**Which of the crystals of space group R3 that contain oxygen meets a density target**

Aim: among 11 crystals of space group R3 that contain oxygen, find one with a density of 5.2 g/cm³, within 0.1 g/cm³. Candidates are calculated one by one with MACE-MPA-0 in MACE 0.3.16. Listed below, the mean atomic mass of every candidate, known beforehand.

| candidate | mean atomic mass (u) |
|---|---|
| Sc2FeBiO6 | 45 |
| VAlNi2O6 | 29 |
| YSc3O6 | 32 |
| Cr2BiSbO6 | 53 |
| HfNiBi2O6 | 75 |
| FeNi2SbO6 | 39 |
| MgSn2PbO6 | 56 |
| LiSn2SbO6 | 46 |
| LaLuSc2O6 | 50 |
| Li2TaOsO6 | 48 |
| Al2FeRuO6 | 31 |

The choice of candidate relies on earlier results for crystals of space group R3 that contain oxygen, in which a higher mean atomic mass mostly came with a higher density. The first candidate, LaLuSc2O6, gives 5.7 g/cm³. A lower mean atomic mass should lower the result. Candidate Sc2FeBiO6 (45 u) gives 5.9 g/cm³. Sc2FeBiO6 does not follow the rule of thumb: its result is further from the target. Other factors besides the mean atomic mass play a part. Since the value is above the target, FeNi2SbO6 follows, with its lower mean atomic mass of 39 u. It gives 6.0 g/cm³. The value for FeNi2SbO6 went the wrong way. The mean atomic mass is evidently not the only factor. Since the value is above the target, Al2FeRuO6 follows, with its lower mean atomic mass of 31 u. It gives 5.2 g/cm³. This crystal meets the target within tolerance, found after four runs. End of search.